Matching a chosen formation energy among crystals of space group Fm-3m: a worked exercise

There are 10 candidates, all of them crystals of space group Fm-3m. We want one with a formation energy of -0.8673 eV/atom, accurate to 0.0900 eV/atom. The calculations use r2SCAN, run in VASP 6.6.1. The table lists the mean nearest-neighbour distance of each candidate. These values come from earlier calculations.

| candidate | mean nearest-neighbour distance (Å) |
|---|---|
| CsTlCl3 | 2.91 |
| KYSn2O6 | 2.18 |
| Na3Au | 3.14 |
| LaTaPb2O6 | 2.23 |
| Ba3WSe6 | 2.82 |
| AgPb3 | 3.31 |
| Ba6AsPN2 | 2.92 |
| Ba2ScNbO6 | 2.20 |
| LiTlCl3 | 2.89 |
| Sr2GaOsO6 | 2.13 |

We can use a trend found in earlier results for crystals of space group Fm-3m. In these crystals, the formation energy is mostly higher where the mean nearest-neighbour distance is larger. That guides our choice.

We start with Na3Au. The calculation gives -0.1824 eV/atom. That value is too high. A smaller mean nearest-neighbour distance should help, so we try LiTlCl3 (2.89 Å). The result is -1.0562 eV/atom. From the last two points, a straight line predicts a mean nearest-neighbour distance of roughly 2.94 Å. The nearest remaining crystal is Ba6AsPN2, with 2.92 Å. It yields -0.9084 eV/atom. The value matches the target within the tolerance. This crystal is the one sought, found after three runs.